The goal is a band gap of 3.371 eV, to within 0.090 eV, among 10 films that contain aluminium. Candidates are calculated one after another with PBEsol in VASP. The candidates and their mean nearest-neighbour distances, as obtained in earlier calculations:

```
candidate         crystal structure                    film  mean nearest-neighbour distance (Å)
AlAuO2(11-20)                  R-3m                   8.7 Å                                1.901
SrAl2InSb(11-20)               P3m1                   6.8 Å                                2.881
Al2Ga2P3Cl3(100)                 C2                  10.2 Å                                2.345
ScAlO3(001)                    Pnma                   4.9 Å                                1.881
Al2Ni(11-20)                  P-3m1                   8.3 Å                                2.396
Al2Pt(111)             antifluorite                   3.4 Å                                2.474
AlBiO3(11-20)                   R3c                  10.7 Å                                1.944
AlCo2Ir(001)                      –  9 Å, Al at the surface                                2.438
Al2InSb3(010)                  Imm2                  20.0 Å                                2.688
Al2InAsP2(100)                 Imm2                   4.0 Å                                2.357
```

Among films that contain aluminium, a larger mean nearest-neighbour distance has mostly gone with a smaller band gap in earlier results, and the search uses this.

1. Al2Ga2P3Cl3(100) comes first and gives 1.303 eV.
2. Too low, so next comes a crystal with a smaller mean nearest-neighbour distance: AlAuO2(11-20), at 1.901 Å. It gives 0.680 eV.
3. AlAuO2(11-20) gives a result further from the target than its mean nearest-neighbour distance would suggest. The mean nearest-neighbour distance is not all that counts, and the search goes on. Since that is too low, ScAlO3(001), with a smaller mean nearest-neighbour distance of 1.881 Å, is next. Result: 3.396 eV.

It meets the target 3.371 eV, and the search ends with this crystal.